This search looks for the pressure that gives Sc2ZnSi (P4/mmm) a mean nearest-neighbour distance of 2.8034 Å, with a tolerance of 0.0030 Å. All runs use PBEsol in VASP. Runs are available only at 0, 1.5, 3, 4.5 and 6 GPa.

At 0 GPa, the first result is 2.8337 Å.

So far the value was too high. The next setting, 3 GPa, lies on the side indicated by the fact that pressure usually brings the atoms closer together. Its result was 2.8047 Å. This is within the tolerance. The search ends after two runs.